Which share of Te replaced by S gives WMo3Te8 (Pmm2) a volume per atom of 17.9 Å³? A deviation of up to 0.4 Å³ is accepted. The volume per atom is calculated with rev-vdW-DF2 in VASP. Runs are possible only at 0, 25, 75 and 100 %.

The first setting tried is 25 %. It yields 23.8 Å³. This is too high. With a single run the direction is unknown, so we test 0 % and get 25.4 Å³. The value moved away from the target. The next run is at 100 %, on the other side. It gives 17.9 Å³. Close enough to the target of 17.9 Å³. The search ends after three runs.